My goal was a density of 15.69 g/cm³ for TaCoIrRu (Pmmm), within 0.01 g/cm³, by adjusting the strain along [100] under uniaxial stress. I did the calculations in UPET at the PET-OMat-S level. I can't choose the setting freely. The runs can be done at -1.6, -0.8, 0, +0.8 and +1.6 % and at no other values.

I started at 0 % and got 15.77 g/cm³. The value so far was too high. Since stretching a crystal usually lowers its density, I knew which side to go to, and the next run at +1.6 % gave 15.70 g/cm³. This is close enough to 15.69 g/cm³, and the search ended with that run.